This part asks at which biaxial strain in the (010) plane the volume per atom of WMo2Si6 (C222) comes to 13.643 Å³, with a tolerance of 0.020 Å³. To answer this, calculations were run with PET-OMat-S in UPET 0.3.1. It should be kept in mind that runs are possible only at -1, -0.5, 0, +0.5 and +1 %.

The first run, at −0.5 %, gives 13.456 Å³.
At this stage the value is too low. Since stretching a crystal usually gives it more volume, the search moved to 0 %, and the calculation there gave 13.556 Å³.
A straight line through the last two runs reaches the target at about +0.44 %. The nearest setting available is +0.5 %, which gives 13.653 Å³.
Since this lies within the tolerance, no further runs are needed.

The table below lists all the runs described above, in the order in which they were made.

\begin{tabular}{lr}
\hline
strain (\%) & volume per atom (Å³) \\
\hline
-0.5 & 13.456 \\
0 & 13.556 \\
0.5 & 13.653 \\
\hline
\end{tabular}